# Finding the biaxial strain in the (0001) plane that gives ScInO3 (R32) the wanted minimum direct gap

At which biaxial strain in the (0001) plane does the minimum direct gap of ScInO3 (R32) reach 2.99 eV, within 0.03 eV? To answer this, we ran PBEsol calculations in Quantum ESPRESSO. We only have calculations at 0, +1, +2 and +3 %, so those are the settings to choose from.

A first calculation at +3 % comes out at 2.57 eV. At the end of the range, the first run gave a value that is too low. That leaves settings on one side only. Next is +2 %, which gives 2.78 eV.

A linear estimate from the last two runs points to about +1.0 %. We use +1 %, the closest setting available, and get 2.98 eV. It is within the tolerance, so the search is done after three runs.